Matching a target minimum direct gap within crystals that contain oxygen

A minimum direct gap of 4.266 eV, within 0.100 eV, is sought among 11 crystals that contain oxygen. The minimum direct gap of each candidate is obtained separately from a revPBE calculation in GPAW. For each candidate the formation energy is already known from earlier calculations, and these values are collected in the following table.

```
candidate         structure  formation energy (eV/atom)
AlGa2InO6                R3                      -1.836
TiSiO4                 Cmmm                      -2.527
LiTaO3                 C2/c                      -2.523
MgZnO2                  R3m                      -1.885
ZrO2               P4_2/nmc                      -3.238
MgO             zinc blende                      -2.450
BaHfAl2O6            P4/mmm                      -2.594
ZrGeO4                P-4m2                      -2.107
HfSiO4                 Cmmm                      -2.637
YAlO3                  R-3c                      -3.082
PbTiO3     cubic perovskite                      -2.098
```

The choice is guided by earlier results for crystals that contain oxygen, in which the minimum direct gap mostly falls as the formation energy rises.

1. The crystal MgZnO2 comes first, and its minimum direct gap turns out to be 1.649 eV.
2. Since the result lies below the target, the next candidate should have a lower formation energy. The crystal HfSiO4, with -2.637 eV/atom, gives 1.814 eV.
3. As the result is too low, the search moves to a lower formation energy and takes ZrO2 (-3.238 eV/atom), which comes out at 4.168 eV.

This meets the target of 4.266 eV within the tolerance, so this crystal is the match, after three runs.